# Tuning the uniaxial stress of ZnPtF6 (R-3) by strain along [11-20] under uniaxial stress

Target: a uniaxial stress of -0.40 GPa for ZnPtF6 (R-3), with a tolerance of 0.04 GPa. The setting to vary is the strain along [11-20] under uniaxial stress, and the calculations use PBEsol in GPAW. We can only run the calculations at -1, -0.5, +0.5 and +1 %.

First setting: +0.5 %. Result: 0.17 GPa.

So far the result is too high. We know that more stretching needs more tensile stress, so the next run uses -1 %. It gives -0.40 GPa. The value lies within the tolerance of the target, so no further runs are needed.